The search ran over 16 crystals that contain ruthenium, looking for a longitudinal speed of sound of 5.92 km/s within 0.08 km/s. Candidates were calculated one after another with PET-OMat-S in UPET.

From earlier calculations we already had the mean nearest-neighbour distance of each candidate, listed below.

| candidate | mean nearest-neighbour distance (Å) |
|---|---|
| Al2RhRu (P4/mmm) | 2.60 |
| HfNbRuN3 (P3m1) | 2.17 |
| CoPtRuSi6 (P-3m1) | 2.37 |
| CoRu3Si3Ge (Pm) | 2.40 |
| Ni3RuSi2Ge2 (Pm) | 2.35 |
| ZnRu3N (Pm-3m) | 2.17 |
| MgRuO3 (R-3) | 2.02 |
| Co2Ni2Ru (R-3m) | 2.49 |
| NiCuRu2 (R-3m) | 2.58 |
| Pd2Pt3RuSi3 (Amm2) | 2.44 |
| Ru4Ge3Pb (R3) | 2.52 |
| CoNi2RuSi8 (P4mm) | 2.34 |
| Co3RuSi8 (Cmmm) | 2.34 |
| Co3Ru (Cu3Au type) | 2.54 |
| Ti2RuMo (Heusler) | 2.70 |
| YRu3Pb2 (P6/mmm) | 2.83 |

The choice was guided by earlier results for crystals that contain ruthenium, where those with a larger mean nearest-neighbour distance mostly had a lower longitudinal speed of sound.

First up was YRu3Pb2. Its longitudinal speed of sound was 4.11 km/s. That was too low, so the next crystal had a smaller mean nearest-neighbour distance. It was CoPtRuSi6, with 2.37 Å, and it gave 5.62 km/s. Since the result was below the target, we moved to a smaller mean nearest-neighbour distance and took CoNi2RuSi8 (2.34 Å), which gave 6.44 km/s. To bring the value down, the next pick had a larger mean nearest-neighbour distance. It was Ni3RuSi2Ge2, whose mean nearest-neighbour distance was 2.35 Å, and the result was 5.90 km/s. That matched 5.92 km/s, which made this the crystal we had been after.